**Which share of P replaced by As gives MoP2 (C2/m) the desired lattice parameter b**

Target: a lattice parameter b of 3.2197 Å for MoP2 (C2/m), within 0.0080 Å. Setting: share of P replaced by As. Method: PBEsol in VASP. Calculations are available only at 0, 25, 50, 75 and 100 %.

The first run, at 0 %, gives 3.1267 Å.

The search began at an end of the available settings. That result falls short of the target. The next candidate is 25 %, on the only side left. It yields 3.1637 Å.

The last step went the right way but not far enough. The next run, at 50 %, gives 3.2044 Å.

The value moved the right way but not far enough. Going on to 100 % gives 3.2805 Å.

The target lies between the results at 50 % and 100 %. The next run, at 75 %, gives 3.2457 Å.

Between the neighbouring settings 50 % and 75 %, the result passes through the target of 3.2197 Å. Neither setting is within the tolerance. The nearest result is 3.2044 Å at 50 %. By linear interpolation, the target would be reached at about 59 %.